# Pressure required for a given minimum direct gap in Na3PS4 (P-42_1c)

Calculations with LDA in VASP 6.6.1 locate the pressure that brings the minimum direct gap of Na3PS4 (P-42_1c) to 1.84 eV, within 0.01 eV. The runs are restricted to 0, 1.5, 3 and 6 GPa.

The first run, at 0 GPa, gives 1.97 eV. Since the result at the extreme setting was already too high, the search continues on the one remaining side with 1.5 GPa, which gives 1.90 eV. A straight line through the last two runs reaches the target at about 2.8 GPa, and the nearest available setting, 3 GPa, gives 1.84 eV. The target of 1.84 eV is thus met within the tolerance.